The question here is at which strain along [0001] under uniaxial stress the minimum direct gap of InAlN2 (P3m1) reaches 0.82 eV, within 0.02 eV. We answer it with LDA calculations in CP2K 2026.2. The structures used here come from an earlier relaxation with PBEsol. The available settings are -3, -1.5, 0, +1.5 and +3 %, and no others can be run.

We start at +3 % and get 0.48 eV.

The first run already used the setting at one end of the range, and the result came out too low. That leaves only the settings on one side, so the next run uses +1.5 %, which gives 0.60 eV.

The last two runs, joined by a straight line, point to about −1.2 %. So we take −1.5 %, the closest available setting, which gives 0.82 eV.

This falls inside the tolerance, so the search is finished.